To find which of 11 crystals of space group P4/mmm comes within 0.100 μB of a maximum atomic spin moment of 2.851 μB, I ran r2SCAN+rVV10 in VASP 6.6.1 for one candidate at a time. Earlier calculations already give the density of states near the Fermi level of every candidate. They are listed below.

```
candidate  DOS within 0.2 eV of the Fermi level (states/eV per atom)
MnGa                                                            0.46
NbCo2Pt                                                         0.33
Sr2NbFeO6                                                       0.14
Ba2NbFeO6                                                       0.14
FeNi                                                            0.58
Sr2HfRuO6                                                       0.16
NbCo2Ni                                                         0.33
VTeF2                                                           0.60
MnAl                                                            0.51
SrFeO2                                                          0.29
NbFePb2O6                                                       0.12
```

Earlier results for crystals of space group P4/mmm show that those with a higher density of states near the Fermi level mostly have a smaller maximum atomic spin moment. I used this to choose the candidates. MnGa comes first. The calculation gives 2.993 μB. Too high. I moved to a higher density of states near the Fermi level with MnAl (0.51 states/eV per atom), which gives 2.756 μB. That meets the target of 2.851 μB, and the search stops after two runs.